Let's search 10 crystals that contain platinum for one whose bulk modulus comes to 219.03 GPa, within 7.00 GPa, calculating one candidate at a time with optB88-vdW in SIESTA.

From earlier calculations we already know the mean nearest-neighbour distance of each candidate:

| candidate | structure | mean nearest-neighbour distance (Å) |
|---|---|---|
| TiPt3 | Cu3Au type | 2.7949 |
| PdPtS2 | R3m | 2.3543 |
| AlPt | CsCl type | 2.6943 |
| Pt3Pb | Cu3Au type | 2.9346 |
| MnPt3 | Cu3Au type | 2.7831 |
| PtSnS4 | C2/m | 2.4701 |
| Pt3Sn | Cu3Au type | 2.8855 |
| PtSe2 | CdI2 type | 2.5703 |
| TaPtSe4 | P-3m1 | 2.5970 |
| NaPt2 | cubic Laves | 2.8338 |

Here is what guides the choice: among crystals that contain platinum, a larger mean nearest-neighbour distance mostly goes with a higher bulk modulus, going by earlier results.

1. The search opens with AlPt, with a bulk modulus of 173.34 GPa.
2. The result lies below the target. The next candidate therefore has a larger mean nearest-neighbour distance, namely TiPt3 at 2.7949 Å, and gives 237.15 GPa.
3. A straight line through the last two results puts the target at a mean nearest-neighbour distance of about 2.7663 Å. Of the candidates left, MnPt3 is nearest, at 2.7831 Å, and gives 214.90 GPa.

Here we have it: this crystal is the one we wanted.